This search looks among 12 films with (110) faces for an ionisation energy of 5.820 eV within 0.100 eV. Candidates are taken one by one, and each is calculated with PBEsol in GPAW. The atomic positions and cell shapes had already been relaxed with PBE, not with the method used for these calculations. Earlier calculations provide the band gap of all candidates, listed here.

\begin{tabular}{lrrr}
\hline
candidate & crystal structure & film & band gap (eV) \\
\hline
InSb(110) & – & 9 Å, Sb at the surface & 0.690 \\
BaCl2(110) & fluorite & 15.5 Å & 4.755 \\
Ga5Sb3As2(110) & – & 11 Å, As at the surface & 0.336 \\
SiC(110) & zinc blende & 10.9 Å, H-capped & 1.690 \\
YScInN3(110) & I4mm & 4.7 Å & 0.486 \\
ZnBeO2(110) & I-42d & 6.1 Å & 2.576 \\
GaN(110) & zinc blende & 9.6 Å & 1.506 \\
BN(110) & – & 9 Å, B at the surface & 2.209 \\
In2BiSb(110) & – & 9 Å, Bi at the surface & 0.504 \\
CaV2O6(110) & C2/m & 10.4 Å & 2.393 \\
InCuTe2(110) & I-42d & 4.5 Å & 0.909 \\
Na2HgO2(110) & I4/mmm & 9.8 Å & 1.810 \\
\hline
\end{tabular}

Among films with (110) faces, a larger band gap has mostly gone with a higher ionisation energy in earlier results. This guides which candidate to try next.

The search begins with In2BiSb(110), for which the ionisation energy is 4.249 eV. This is too low, so we move to a crystal with a larger band gap: CaV2O6(110), with 2.393 eV. It gives 7.276 eV. From a straight line through the two most recent results, the target corresponds to a band gap of about 1.484 eV. The closest remaining crystal is GaN(110) (1.506 eV), with a result of 5.853 eV. This crystal therefore meets the target of 5.820 eV, and the search is complete.